**Finding the share of F replaced by H at which SrF2 (fluorite) reaches a target mean nearest-neighbour distance**

To find the share of F replaced by H that brings the mean nearest-neighbour distance of SrF2 (fluorite) to 2.514 Å (tolerance 0.001 Å), we ran a series of r2SCAN calculations in VASP. Only the settings 0, 37.5, 50, 87.5 and 100 % are accessible in the present set of runs.

Starting from 0 %, we obtain 2.510 Å.

37.5 % was tried next, because the first run, made at the end of the range of settings, gave a value that was too low and left candidates on one side only. It gave 2.514 Å.

No further settings were tried, as this value falls within the tolerance. The search thus required two runs.